## Adjusting share of Ge replaced by C to reach a target volume per atom in Si3Ge3N8 (Pm)

At which share of Ge replaced by C does Si3Ge3N8 (Pm) have a volume per atom of 11.039 Å³, to within 0.200 Å³? Calculations with SevenNet-l3i5 in SevenNet are used to answer this. The available settings are 0, 33.3, 66.7 and 100 %, and runs at settings in between are not possible.

At 33.3 %, the first result is 10.572 Å³. Since the value is too low and a single run gives no direction, 100 % is tried next, with a result of 8.418 Å³.

Next comes 0 %, on the other side, because the last step moved away from the target. The result is 11.627 Å³. No available setting gives a result within the tolerance. The target 11.039 Å³ falls between the results for 0 % and 33.3 %, two neighbours, and 33.3 % comes closest at 10.572 Å³. Interpolating in a straight line gives about 19 %.